### Selection among films that contain lanthanum by ionisation energy

One of 9 films that contain lanthanum is to be identified whose ionisation energy comes to 4.28 eV, within 0.08 eV. The candidates are calculated in turn with PBE in CP2K 2026.2. The crystal structures had previously been relaxed with PBEsol. Earlier calculations provide the band gap for all candidates. These values are collected below.

```
candidate         crystal structure    film  band gap (eV)
La2ScAlO6(11-20)                R-3  11.1 Å           3.75
La2MgTiO6(010)               P2_1/c  11.1 Å           2.99
LaLuO3(001)                    Pnma  11.6 Å           2.99
LaTaO4(001)                  P2_1/c   7.6 Å           4.07
LaYO3(11-20)                   P3m1   3.8 Å           2.90
La2SeO2(11-20)                P-3m1   6.1 Å           1.93
LaH3(110)                     Fm-3m   7.8 Å           0.66
La3YO6(11-20)                  P3m1   7.7 Å           2.83
La2O3(11-20)                  P-3m1   9.8 Å           2.69
```

In earlier results for films that contain lanthanum, the band gap and the ionisation energy mostly rise together, a larger band gap corresponding to a higher ionisation energy. This trend directs the search. The first calculation, for LaLuO3(001), yields an ionisation energy of 4.84 eV. Being above the target, the result points to a crystal with a smaller band gap. For La2O3(11-20), with 2.69 eV, the calculation gives 3.74 eV. The last two results, connected by a straight line, point to a band gap of about 2.84 eV. The next candidate is therefore La3YO6(11-20), whose band gap of 2.83 eV is closest. Its result is 3.99 eV. This is too low, so a crystal with a larger band gap is taken next: LaYO3(11-20), with a band gap of 2.90 eV. It gives 4.32 eV. Since this crystal matches the target of 4.28 eV, the search concludes with it.